### Strain along [111] under uniaxial stress required for a target volume per atom in SiGe (zinc blende)

At which strain along [111] under uniaxial stress does the volume per atom of SiGe (zinc blende) come to 21.288 Å³, within 0.030 Å³? Calculations with optB86b-vdW in VASP 6.6.1 answer this. Only the settings -2, -1, 0, +1 and +2 % can be used for the calculations.

The search begins at 0 %. The result is 21.562 Å³. With the result too high, the choice of the next setting follows from the fact that stretching a crystal usually gives it more volume. Running -1 % gives 21.416 Å³.

Drawing a straight line through the last two results gives about -1.9 % for the target. The closest setting that can be run is -2 %. It gives 21.272 Å³. That is within the accepted range of the target, so the search finishes here.